Which of 9 crystals of space group P4/mmm has a band gap of 6.848 eV, within 0.200 eV? To find out, the band gap was calculated for one candidate after another with rSCAN in Quantum ESPRESSO. Before these calculations, the structures were relaxed using a different method, PBE.

The mean atomic mass of each candidate is already known and is listed in the table below.

| candidate | mean atomic mass (u) |
|---|---|
| BaSrNb2O6 | 50.7 |
| CaMgF4 | 23.4 |
| ZnNi | 62.0 |
| Sr2ZrHfO6 | 54.1 |
| MgZnO2 | 30.4 |
| ScAlN2 | 25.0 |
| ZnPd | 85.9 |
| Cs3RbCl4 | 78.2 |
| ZnPt | 130.2 |

For crystals of space group P4/mmm, earlier results suggest that a higher mean atomic mass usually goes with a smaller band gap. This trend helped to decide which candidate to try next.

First, MgZnO2 was calculated, and the result is 2.154 eV. The value is below the target, so the next candidate has a lower mean atomic mass. This is CaMgF4 (23.4 u), which gives 6.891 eV. The result is within the tolerance of the target, which means this is the crystal being looked for. The search took two runs.